Using PET-OMat-S in UPET, we will search for the pressure at which the change in volume per atom of Ca2TiSnO6 (P4/mmm) comes to −6.28 %, allowing a deviation of 0.20 %. You cannot pick any value you like here. Runs are possible at 3, 6, 9 and 12 GPa, and at no other settings.

As a first run, we take 9 GPa. This gives −4.89 %. That is too high. With only one run, we do not yet know which way to go, so a second run is made at 3 GPa. It gives −1.78 %. A straight line through the last two runs reaches the target at about 11.7 GPa. The nearest available setting is 12 GPa, which gives −6.27 %. That is within the tolerance of the target, so the search is finished.